Task: find the biaxial strain in the (001) plane at which the minimum direct gap of Bi2SeO2 (I4/mmm) reaches 1.20 eV, within 0.02 eV. Calculations with PBE in GPAW answer this. The crystal structures were relaxed beforehand with PBEsol. The available settings are 0, +0.75, +1.5 and +2.25 %, and nothing in between can be run.

A first calculation at 0 % returns 1.51 eV. Already at an end of the range, the first run gave a value that is too high. That leaves settings on one side only. Next is +1.5 %, which gives 1.30 eV.

From the last two runs, a linear estimate gives roughly +2.21 %. +2.25 % is the nearest setting on offer, and it yields 1.19 eV. Here the search ends, since the result is within the tolerance.